The question here is which of 13 crystals of space group R-3m has a volume per atom of 14.0 Å³, within 0.2 Å³. The volume per atom is calculated one candidate at a time with SevenNet-0 in SevenNet.

For every candidate, the mean atomic mass is already available, as shown below.

```
candidate  mean atomic mass (u)
VCo2Ni                     56.9
V2CoRuSi2                  53.0
CuSbF4                     43.5
ZrPbN2                     81.6
NiPt                      126.9
YGaN2                      46.7
RhRu                      102.0
SiC                        20.0
MgPtO2                     62.8
CuAsF4                     35.7
CuPF4                      28.4
RbLuO2                     73.1
RePbF6                     63.4
```

For crystals of space group R-3m, previous calculations suggest that a higher mean atomic mass usually goes together with a larger volume per atom. The search made use of this trend.

Starting with CuAsF4, the volume per atom comes out as 12.5 Å³. This is too low, so the next candidate has a higher mean atomic mass: VCo2Ni, with 56.9 u. It gives 10.9 Å³. The result for VCo2Ni moved away from the target, against the rule of thumb, so the mean atomic mass is not all that counts. The search goes on from here. Since the result is below the target, a crystal with a higher mean atomic mass is chosen next. This is RhRu, whose mean atomic mass is 102.0 u, and it gives 14.0 Å³. With this value inside the tolerance, this crystal is the one that was looked for.